# Searching crystals of space group Immm for a chosen density

The task is to pick from 8 crystals of space group Immm the one whose density is 5.8 g/cm³, to within 0.2 g/cm³. Each candidate in turn is calculated with PBEsol, using VASP.

The table gives the known mean atomic mass of each candidate.

| candidate | mean atomic mass (u) |
|---|---|
| MgSn2S3 | 60 |
| HfNb3O8 | 49 |
| Mg3Cd2O5 | 38 |
| Ta2WMo | 160 |
| Sc3Zr2N3O4 | 35 |
| NbPS | 52 |
| Co4Rh | 68 |
| Mn3Fe6Si2Ge | 52 |

In crystals of space group Immm, a higher mean atomic mass tends to come with a higher density. Earlier results show this, and it steers the next pick. Co4Rh is tried first. Its density is 10.1 g/cm³. We need to come down, so we choose Sc3Zr2N3O4, whose mean atomic mass is lower, at 35 u. This gives 4.5 g/cm³. The last two results, joined by a straight line, point to a mean atomic mass of about 43 u. Nearest among the remaining crystals is Mg3Cd2O5, with 38 u. Its result is 5.8 g/cm³. That matches the target of 5.8 g/cm³. The search ends here.